**Setting the Grüneisen parameter of TiB2 (P6/mmm) with the share of Ti replaced by V: a worked example**

Here is our question. At which share of Ti replaced by V does the Grüneisen parameter of TiB2 (P6/mmm) reach 1.382, within 0.020? We answer it with PBEsol calculations in Quantum ESPRESSO. Only the following settings can be chosen for a run: 0, 33.3, 66.7 and 100 %.

We begin at 100 %. The first run gives 1.465.

The first run sat at one end of the range of settings, and its result came out too high. That leaves settings on one side only. The next run, at 33.3 %, gives 1.334.

A straight line through the two latest points crosses the target at roughly 58 %. So we go to 66.7 %, the nearest setting. This gives 1.417.

Look at 33.3 % and 66.7 %. No other setting lies between them. The target of 1.382 falls between their results. But both results miss the tolerance. So the search ends with 66.7 % as the closest, at 1.417. Drawing a straight line between the two results gives about 53 %.

The table below lists every run described above, in the order in which it was made.

| share replaced (%) | Grüneisen parameter at 300 K |
|---|---|
| 100 | 1.465 |
| 33.3 | 1.334 |
| 66.7 | 1.417 |